Which of 13 crystals that contain scandium has a c-axis phonon-limited resistivity at 300 K of 69 μΩ cm, within 4 μΩ cm? Calculations with r2SCAN in the unnamed plane-wave code, one candidate at a time, can find out. As a starting point, here is the Drude plasma energy of each candidate from earlier calculations.

```
candidate,structure,Drude plasma energy (eV)
ScNbC2,R-3m,3.4
Sc2N,I4_1/amd,2.5
Sc2O,I4_1/amd,2.6
ScTi5,P-62m,3.0
Sc2AsSe,R-3m,4.6
ScTiN2,R-3m,5.7
ScTiSi,P4/nmm,2.7
ScZrN2,R-3m,6.5
ScHfSn,P4/nmm,2.8
Sc2TeSe,R-3m,3.0
Sc2AsO,R-3m,4.1
ScHfSb,P4/nmm,3.4
ScIrSi3,I4mm,4.1
```

Among crystals that contain scandium, a higher Drude plasma energy has mostly gone together with a lower c-axis phonon-limited resistivity at 300 K in earlier results, and that pattern guides the search.

The search starts with Sc2N, which gives 77 μΩ cm. Too high, then. Next is ScTiSi, whose Drude plasma energy of 2.7 eV is higher, and it yields 85 μΩ cm. That result for ScTiSi does not fit the rule of thumb, showing that more than Drude plasma energy is at play. More candidates remain to be tried. Since the value is above the target, ScTi5 follows, its Drude plasma energy of 3.0 eV being higher. It returns 69 μΩ cm. This is the crystal the search was looking for, found after three runs.